A density of 8.898 g/cm³, within 0.008 g/cm³, was sought for Ti2AlCo2Ir (Amm2) by varying the biaxial strain in the (100) plane. All runs were performed with vdW-DF-cx in SIESTA 5.4.2. Runs are restricted to the settings -0.75, 0, +0.75 and +1.5 %.

The calculation at 0 %, the first of the series, gave 9.009 g/cm³. Because stretching a crystal usually lowers its density, a value that is too high indicates on which side the next setting should lie. Accordingly, +1.5 % was tried, with a result of 8.898 g/cm³. This result is within the tolerance, so the search was concluded.